Calculations with PBEsol in VASP 6.6.1 are used to find the pressure at which Mn3Fe3GeSn (P-6m2) has a lattice parameter c of 4.125 Å, within 0.002 Å. Only the settings 0, 2.5, 5 and 10 GPa are supported for runs.

The initial run is made at 0 GPa and gives 4.150 Å. The current value is too high. Since pressure usually shortens the lattice parameters, the next run uses 2.5 GPa, which gives 4.137 Å. The last two runs define a straight line that meets the target at about 4.8 GPa. The nearest possible setting, 5 GPa, yields 4.124 Å. That lies within the tolerance, which ends the search.